The aim is to find which of 14 crystals of three elements has a formation energy of -1.349 eV/atom, within 0.090 eV/atom. The formation energy is calculated for one candidate at a time, with PBE in CP2K. The table below lists the mean nearest-neighbour distance for each candidate. The values come from earlier calculations.

<table>
<tr><th>candidate</th><th>structure</th><th>mean nearest-neighbour distance (Å)</th></tr>
<tr><td>ZrTa2C3</td><td>P-3m1</td><td>2.25</td></tr>
<tr><td>ZrTiS4</td><td>P2_1/m</td><td>2.50</td></tr>
<tr><td>Zr2TeN</td><td>Pmm2</td><td>2.54</td></tr>
<tr><td>Sr2Br2O</td><td>Cmmm</td><td>2.82</td></tr>
<tr><td>ZrTiO4</td><td>P-4m2</td><td>2.00</td></tr>
<tr><td>YNbSi4</td><td>I4/mmm</td><td>2.66</td></tr>
<tr><td>Zr3CN2</td><td>P-3m1</td><td>2.31</td></tr>
<tr><td>Fe2PdPt</td><td>I4/mmm</td><td>2.69</td></tr>
<tr><td>HgAsSe2</td><td>R-3m</td><td>2.83</td></tr>
<tr><td>Al3InO6</td><td>Cm</td><td>1.87</td></tr>
<tr><td>Cd2SeS</td><td>P6_3mc</td><td>2.61</td></tr>
<tr><td>SrSnO3</td><td>Pnma</td><td>2.20</td></tr>
<tr><td>SiGeSn2</td><td>Imm2</td><td>2.55</td></tr>
<tr><td>Rb2PtSi2</td><td>P-3m1</td><td>2.73</td></tr>
</table>

Among crystals of three elements, a larger mean nearest-neighbour distance mostly goes with a higher formation energy, as earlier results show. The search uses this to choose the next candidate. The first calculation is for Zr3CN2. It yields a formation energy of -1.568 eV/atom. Since the result is too low, ZrTiS4 is chosen next for its larger mean nearest-neighbour distance of 2.50 Å. It yields -1.379 eV/atom. The target was -1.349 eV/atom, and this result lies within the tolerance. This crystal is therefore the one that was sought.